**Adjusting the biaxial strain in the (0001) plane to set the volume per atom of YSc2InO6 (R3)**

Calculations with LDA in SIESTA were made to find at which biaxial strain in the (0001) plane the volume per atom of YSc2InO6 (R3) would come to 12.263 Å³, with a tolerance of 0.010 Å³. No settings other than 0, +0.5, +1 and +1.5 % could be used for the runs.

The value obtained in the first run, at 0 %, was 12.125 Å³. The current result was too low. As stretching a crystal usually gives it more volume, the setting was moved to +0.5 %, where the value came out at 12.181 Å³. A linear estimate from the last two runs placed the target near +1.23 %. The run was made at the nearest available setting, +1 %, and gave 12.237 Å³. Since the last step had moved toward the target without reaching it, the search went on to +1.5 %. This gave 12.295 Å³. Although the target of 12.263 Å³ lay between the results of the adjacent settings +1 % and +1.5 %, neither result fell within the tolerance. +1 % came closest, giving 12.237 Å³. Interpolating linearly between the two results, the target would have been reached at about +1.22 %.

All calculations mentioned in this section appear below, listed in the sequence in which they were run.

```
strain (%)  volume per atom (Å³)
0                         12.125
0.5                       12.181
1                         12.237
1.5                       12.295
```